Selecting a crystal by maximum zone-centre phonon frequency without LO shift from a set of crystals that contain aluminium

In this exercise we search among 9 crystals that contain aluminium for one whose maximum zone-centre phonon frequency without LO shift is 734 cm⁻¹ within 20 cm⁻¹. Each candidate is calculated in turn with SevenNet-0 in SevenNet. The mean nearest-neighbour distance of every candidate is already known from earlier calculations, and the values are collected in the following table.

```
candidate         mean nearest-neighbour distance (Å)
La2AlRuO6 (R-3)                                  2.04
Al3SbAsP (Cm)                                    2.45
AlWN2 (P3m1)                                     1.94
Hf2AlCu (P3m1)                                   2.71
Al2CoRu (P4/mmm)                                 2.53
ErMn2AlAs (I4mm)                                 2.54
Al4Sb3As (P-43m)                                 2.58
TaNbAl6 (C2/m)                                   2.72
ScAl2N3 (I-4m2)                                  1.95
```

For crystals that contain aluminium, earlier results indicate that mean nearest-neighbour distance and maximum zone-centre phonon frequency without LO shift mostly run against each other. A larger mean nearest-neighbour distance tends to mean a smaller value of maximum zone-centre phonon frequency without LO shift, and we let this steer the search. The first candidate is ErMn2AlAs, and its maximum zone-centre phonon frequency without LO shift comes out as 340 cm⁻¹. This is too low, so we turn to a crystal with a smaller mean nearest-neighbour distance: AlWN2, whose mean nearest-neighbour distance is 1.94 Å. It gives 731 cm⁻¹. This crystal is therefore the one we were looking for.